The task is to find the biaxial strain in the (010) plane at which ZnCd3Se4 (Cm) has a volume per atom of 26.7 Å³, to within 0.1 Å³, using calculations with Stillinger-Weber in LAMMPS 22 Jul 2025. The calculations in this exercise can only be run at the following settings: -2, -1, 0, +1 and +2 %.

As a starting point we take -2 %, and the result is 25.7 Å³. Our current result is too low, and we know that stretching a crystal usually gives it more volume. This tells us which side of the range to search, and the next run, with 0 %, gives 26.4 Å³. If we draw a straight line through the two most recent results, it meets the target near +0.9 %. We therefore run at +1 %, the closest setting we can use, and get 26.7 Å³. The result is within the accepted tolerance, so we can stop.

Here are all the runs from this section, listed in the order they were carried out.

\begin{tabular}{lr}
\hline
strain (\%) & volume per atom (Å³) \\
\hline
-2 & 25.7 \\
0 & 26.4 \\
1 & 26.7 \\
\hline
\end{tabular}